We determine, with PBEsol in Quantum ESPRESSO, the biaxial strain in the (001) plane at which ZnTe (zinc blende) attains a longitudinal speed of sound of 3.778 km/s to within 0.008 km/s. The accessible settings are restricted to -1.5, 0, +1.5 and +3 %.

Starting at 0 % gives 3.829 km/s.

Since the result is too high and a single run fixes no direction, +1.5 % is tried next and gives 3.773 km/s. The result lies within tolerance, so the search stops after two runs.